This search looked among 14 crystals of space group I4/mmm for one with a band gap of 9.399 eV, within 0.300 eV, calculating one candidate after another with HSE06 in VASP. The crystal structures had been relaxed with PBEsol beforehand. For all candidates the mean atomic mass was known in advance:

| candidate | mean atomic mass (u) |
|---|---|
| Ba3Y2S6 | 71 |
| Na2Li3F5 | 16 |
| Na3Li2F5 | 18 |
| Cd3TeSe2 | 104 |
| KCuO | 40 |
| Pb3Te2Se | 159 |
| RbCuO | 55 |
| Sc3AlN4 | 27 |
| Pb3TeSe2 | 151 |
| Sn4PbSe5 | 108 |
| Li2SnBr4Cl2 | 58 |
| Sn4PbS5 | 84 |
| Sn4PbTe5 | 132 |
| Rb2SnBr4Cl2 | 76 |

For crystals of space group I4/mmm, a higher mean atomic mass had mostly gone with a smaller band gap in earlier results, and this was used to decide which candidate to try. The first candidate was Sn4PbSe5, with a band gap of 0.171 eV. The result was too low. Next came Na2Li3F5, with a lower mean atomic mass of 16 u, which gave 9.223 eV. This one fell within the tolerance and was taken as the result of the search for 9.399 eV.